## Finding the share of Ni replaced by Pd at which In2Ni4CuAg (Pm) reaches a target lattice parameter b

We want a lattice parameter b of 4.54 Å for In2Ni4CuAg (Pm), within 0.02 Å. The setting to change is the share of Ni replaced by Pd. All runs are SevenNet-0 calculations in SevenNet. The available settings are 0, 37.5, 62.5, 75 and 100 %. Runs at any other setting are not possible.

The first run, at 75 %, gives 4.58 Å. We are above the target. To find the direction, we also run at 37.5 %. This gives 4.47 Å. The linear estimate from the last two runs is about 61 %. The closest setting we can use is 62.5 %. There the result is 4.54 Å. The value matches 4.54 Å within the tolerance, and no further run is needed.